The question is at which biaxial strain in the (001) plane the phonon-limited resistivity at 300 K of TiC (rock salt) reaches 12.38 μΩ cm, within 0.10 μΩ cm. I answer it with PBEsol calculations in the unnamed code. The protocol allows runs at -1.6, -0.8, 0, +0.8 and +1.6 % and at no other settings.

The first run, at -0.8 %, gives 11.76 μΩ cm.

The result falls short of the target. To see which way to move, I make a second run at -1.6 %, which gives 11.11 μΩ cm.

A straight line through the last two runs reaches the target at about -0.04 %. The nearest available setting is 0 %, which gives 12.44 μΩ cm.

This is close enough to 12.38 μΩ cm, so no further run is needed.